The question is at which strain along [111] under uniaxial stress the volume per atom of Si (diamond) comes to 20.001 Å³, within 0.020 Å³. It is settled by PBEsol calculations run in GPAW. Possible settings: -1, 0, +1 and +2 % only.

A first calculation at 0 % yields 20.128 Å³. Next run: -1 %, chosen because the value is too high and stretching a crystal usually gives it more volume. It gives 20.004 Å³. Close enough to 20.001 Å³, and the search stops here.